Which of 9 crystals that contain vanadium has a net spin moment per atom of 1.3 μB, within 0.1 μB? We calculated the net spin moment per atom with PW91 in VASP 6.6.1, one candidate at a time. Prior to these calculations, the geometries were relaxed with PBEsol.

Earlier calculations provide the density of states near the Fermi level for all candidates, as summarised below.

| candidate | structure | DOS within 0.2 eV of the Fermi level (states/eV per atom) |
|---|---|---|
| VSe | wurtzite | 0.8 |
| VAlAsN | P3m1 | 0.6 |
| VSe | rock salt | 1.5 |
| V2Cu3Ir3 | P-4m2 | 1.0 |
| TiVO4 | Cmmm | 0.5 |
| VSe | NiAs type | 1.0 |
| VBiSe4 | Cmmm | 0.7 |
| V2SeO2 | I4/mmm | 0.5 |
| SrVO3 | cubic perovskite | 0.3 |

Earlier results for crystals that contain vanadium show that those with a higher density of states near the Fermi level mostly have a larger net spin moment per atom. This trend was used to guide the choice among the candidates.

1. The calculation for VBiSe4, taken first, gives 0.1 μB.
2. As the result falls short of the target, we turned to a crystal with a higher density of states near the Fermi level, namely VSe (rock salt) (1.5 states/eV per atom), which yields 1.3 μB.

This crystal thus satisfies the target of 1.3 μB within the tolerance and is the one sought.